For ScTaO4 (Cmc2_1), the question is at which pressure the mean nearest-neighbour distance reaches 1.9422 Å, within 0.0020 Å. Calculations with PBE in CP2K answer it one run at a time. Only the following settings can be computed: 0, 3, 6 and 12 GPa.

The search opens at 0 GPa, with a result of 1.9577 Å.

The value so far is too high. Since pressure usually brings the atoms closer together, the next setting to try is 6 GPa, on the side this points to. It gives 1.9390 Å.

Since the runs at 0 GPa and 6 GPa bracket the target, we try 3 GPa, which lies between them, and get 1.9479 Å.

The search ends without a match. Between 3 GPa and 6 GPa, which sit next to each other among the available settings, the result passes through 1.9422 Å, but neither run lands close enough. Of the two, 6 GPa comes nearest, at 1.9390 Å. Interpolating in a straight line suggests the target would be reached at about 4.9 GPa.